Which pressure gives ZrHfSi2O8 (I-4m2) a mean nearest-neighbour distance of 1.696 Å, within 0.002 Å? Runs with PET-MAD-S 1.6 in UPET 0.3.1 are carried out until this is settled. Only the settings 0, 5, 10, 15 and 20 GPa can be used in the calculations.

Starting at 0 GPa, the value comes out as 1.707 Å. Because the current value is too high and pressure usually brings the atoms closer together, the setting is moved accordingly. The run at 10 GPa gives 1.687 Å.

A linear estimate from the last two runs places the target near 5.5 GPa. We therefore run at 5 GPa, the closest setting available, and obtain 1.697 Å. This result lies within the tolerance of the target, and the search ends here.